Finding the biaxial strain in the (010) plane that gives W3MoSe8 (Pmm2) a chosen minimum direct gap

The task is to find the biaxial strain in the (010) plane at which W3MoSe8 (Pmm2) has a minimum direct gap of 1.27 eV, within 0.01 eV. The calculations use r2SCAN+rVV10 in VASP. The structures were relaxed with PBE+D3(BJ) before these calculations. Results can be obtained at -1.5, -0.75, 0, +0.75 and +1.5 % only.

A first calculation at 0 % yields 1.19 eV. The value is below the target. With one point the direction is unknown. A second run at -1.5 % gives 1.10 eV. By a straight line through the last two results, the target lies at about +1.33 %. The nearest setting available is +1.5 %. There the result is 1.27 eV. This matches the target of 1.27 eV within the tolerance. The search stops here.